Minimum optical phonon frequency across crystals of space group R-3: finding a suitable candidate

This search covers 13 crystals of space group R-3. The goal is a minimum optical phonon frequency of 209 cm⁻¹ within 7 cm⁻¹, and candidates are calculated one after another using r2SCAN in the unnamed code. Earlier calculations give the following values of mean nearest-neighbour distance for the candidates:

| candidate | mean nearest-neighbour distance (Å) |
|---|---|
| CaTiO3 | 1.9599 |
| MgHfSe3 | 2.6519 |
| RbBiF6 | 2.1242 |
| CdGeO3 | 1.9485 |
| Ni5AuSn6 | 2.5526 |
| ScAlO3 | 1.9182 |
| LiAuF6 | 1.9236 |
| SrTiO3 | 1.9995 |
| PdSnBr6 | 2.6058 |
| BaTiO3 | 2.0475 |
| LiAsO3 | 1.8550 |
| MgTiO3 | 1.9002 |
| Al2S3 | 2.3828 |

Earlier results for crystals of space group R-3 show that those with a larger mean nearest-neighbour distance mostly have a lower minimum optical phonon frequency. We use this to guide the choice of the next candidate.

Run 1: Al2S3, giving 171 cm⁻¹.

That is below the target, so the next candidate should have a smaller mean nearest-neighbour distance: RbBiF6, whose mean nearest-neighbour distance is 2.1242 Å. It gives 74 cm⁻¹.

RbBiF6 did not follow the rule of thumb and moved the result away from the target. We continue, keeping in mind that mean nearest-neighbour distance is not the whole story. Since the value is too low, the next choice is LiAsO3, whose mean nearest-neighbour distance of 1.8550 Å is smaller. It yields 205 cm⁻¹.

This crystal meets the target of 209 cm⁻¹ within the tolerance, so it is the one we were looking for, found after three runs.